## Finding a crystal with a given shear modulus among crystals of the WC type

The question was which of 11 crystals of the WC type reaches a shear modulus of 99.7 GPa within 6.0 GPa, and we answered it by calculating one candidate at a time with PET-OMat-S in UPET 0.3.1. For each candidate the formation energy is already known from earlier calculations:

```
candidate  formation energy (eV/atom)
TaAs                           -0.514
CuRh                            0.093
CoRh                            0.042
CuIr                            0.112
VN                             -1.233
TaN                            -1.195
WSi                            -0.059
CoCu                            0.150
NbN                            -1.146
FePd                            0.001
TaP                            -0.919
```

Among crystals of the WC type, a higher formation energy has mostly gone with a lower shear modulus in earlier results, and this guides which candidate to try.

A first calculation for NbN yields a shear modulus of 210.3 GPa. Since the result is too high, we chose WSi, whose formation energy is higher at -0.059 eV/atom, and obtained 77.4 GPa. As this falls short of the target, we moved to TaAs, a crystal with a lower formation energy (-0.514 eV/atom), which gives 100.7 GPa. TaAs gives 100.7 GPa, which meets the target of 99.7 GPa after three runs.